The search determines the strain along [110] under uniaxial stress at which the band gap of BaZrO3 (cubic perovskite) reaches 3.019 eV to within 0.007 eV, using PBEsol calculations in VASP 6.6.1. The runs are restricted to -2.4, -1.6, -0.8 and 0 %.

At 0 % the result is 3.108 eV. With the first run at the end of the range already too high, the remaining candidates lie on one side. Of these, −0.8 % comes next and gives 3.065 eV. By a straight line through the two latest runs, the target lies at about −1.66 %, so −1.6 % is next, giving 3.016 eV. This is within the tolerance of the target, and the search ends.